We want the biaxial strain in the (110) plane at which HfO2 (P4_2/nmc) has a minimum optical phonon frequency of 67 cm⁻¹, within 2 cm⁻¹. To find it, runs are made with PBEsol in VASP 6.6.1. A run may be requested at -2, -1, 0 and +1 %, but not at any other setting.

At 0 %, the starting point, the result is 94 cm⁻¹.

This is above the target. With only one result, the direction is not yet known, so a second run at +1 % is needed. It yields 67 cm⁻¹.

The result falls within the tolerance, so no further runs are needed. In all, two runs were made.